Search over biaxial strain in the (010) plane for a target strain normal to the plane of NiSbTe4 (P2/m)

The biaxial strain in the (010) plane giving a strain normal to the plane of -1.2 % ± 0.1 % for NiSbTe4 (P2/m) is sought. Runs are made with PBE+D3(BJ) in GPAW. The available settings are limited to -1.6, -0.8, +0.8 and +1.6 %.

The search begins at -0.8 %, which gives 0.6 %. The value so far is too high. Since a crystal that is stretched in a plane usually gets thinner across it, the next setting was taken on the side this indicates: +1.6 %, which gave -1.2 %. This is within the tolerance, and the search ends.